Using r2SCAN in VASP, we calculate the effective electron mass of 9 crystals that contain silicon, one at a time, until we find one at 0.14 mₑ within 0.01 mₑ. Earlier calculations provide the band gap of every candidate, as listed here.

| candidate | structure | band gap (eV) |
|---|---|---|
| Si3CO8 | Fmm2 | 6.007 |
| MgZn2CdSi2O8 | C2 | 3.186 |
| Mg2SiSnAs4 | I-4 | 1.552 |
| Mg2SiSnO6 | Cm | 2.799 |
| Si22SnC | Amm2 | 0.530 |
| Y2SiGeO7 | Cm | 5.108 |
| K2SiO3 | Cmcm | 5.050 |
| SiGeS4O12 | P-1 | 4.708 |
| KGaSiO4 | P6_3 | 4.627 |

Earlier results for crystals that contain silicon show that those with a larger band gap mostly have a larger effective electron mass as well. We use this to guide the choice among the candidates.

The search opens with MgZn2CdSi2O8, whose calculated effective electron mass is 0.37 mₑ.

Too high. The next candidate should have a smaller band gap, so we pick Mg2SiSnAs4, with 1.552 eV, and get 0.14 mₑ.

This crystal matches the target of 0.14 mₑ, so the search ends after two runs.